Target band gap for Ga3InSb4 (Amm2): a search over pressure

Using PBE0 in VASP, I look for the pressure at which Ga3InSb4 (Amm2) reaches a band gap of 1.23 eV, within 0.04 eV. I used structures that had already been relaxed with r2SCAN. I can run calculations only at the following settings: 0, 1, 2 and 4 GPa.

Starting at 0 GPa, I get 0.23 eV. My first run used the setting at one end of the range, and its result came out too low. That leaves only settings on one side, so I ran 1 GPa next, which gives 1.14 eV. That moved toward the target without reaching it. The next run is further on, at 4 GPa, and gives 1.42 eV. A straight line through the last two runs reaches the target at about 2.0 GPa. The nearest available setting is 2 GPa, which gives 1.25 eV. This result lies within the tolerance of the target, and I stop after four runs.